Which biaxial strain in the (001) plane gives CaF2 (fluorite) the wanted minimum direct gap

The question is at which biaxial strain in the (001) plane the minimum direct gap of CaF2 (fluorite) reaches 10.935 eV, within 0.020 eV. I answered it with G0W0@PBE calculations in VASP 6.6.1. Before these calculations, the structures had been relaxed with PBEsol. Calculations can only be done at -2.4, -1.2, 0, +1.2 and +2.4 %.

I started at +1.2 %, which gives 10.726 eV. Too low, and one result says nothing about the direction. The next run, at −1.2 %, gives 10.982 eV. The target lies between the results at −1.2 % and +1.2 %, so the next run is at 0 %, between the two. It gives 10.930 eV. The value is acceptably close to 10.935 eV, so no further runs are needed.